We look for the strain along [010] under uniaxial stress that gives Al2In2P3N (Pmm2) a uniaxial stress of 2.17 GPa, within 0.40 GPa. Each run is an HSE06 calculation in the unnamed code. Runs were possible at a fixed set of settings only. These were -3, -1.5, +1.5 and +3 %.

A first calculation at +3 % gives 3.86 GPa. The search tries -1.5 % next and gets -2.17 GPa. The reason for this choice is simple. The value was too high, and more stretching needs more tensile stress. A linear estimate puts the target at roughly +1.7 %. We try +1.5 %, the nearest setting, and get 2.00 GPa. That is within the tolerance, and the search ends.

Below is a list of every run, from first to last.

```
strain (%)	uniaxial stress (GPa)
3	3.86
-1.5	-2.17
1.5	2.00
```